**The elastic constant C11 across crystals of space group I4/mmm: looking for a given value**

Among 10 crystals of space group I4/mmm, one with an elastic constant C11 of 312.6 GPa is wanted. Results within 7.0 GPa count as a match. The elastic constant C11 comes from SevenNet-0 calculations in SevenNet, done for one candidate after another. For each candidate, the mean nearest-neighbour distance is already known from earlier work. The table shows these values.

```
candidate,mean nearest-neighbour distance (Å)
Mg6ZnO7,2.124
SrCaCr2O4,2.175
Li2Ta2PbO7,2.058
Mg6CdO7,2.103
CoNi2Ge6,2.465
Mg2HgSn2S5,2.624
Ta3Cu2,2.711
Hf2Ta5C7,2.242
Ta2CuRh,2.799
Mg6HgO7,2.097
```

Among crystals of space group I4/mmm, a larger mean nearest-neighbour distance mostly goes with a lower elastic constant C11. This is known from earlier results. It helps us choose the next candidate.

The search begins with SrCaCr2O4. Its elastic constant C11 is 250.7 GPa.

This result is too low. So the next candidate should have a smaller mean nearest-neighbour distance. I chose Li2Ta2PbO7, with a mean nearest-neighbour distance of 2.058 Å. It gives 310.1 GPa.

The result lies within the tolerance. This crystal is the answer, found after two runs.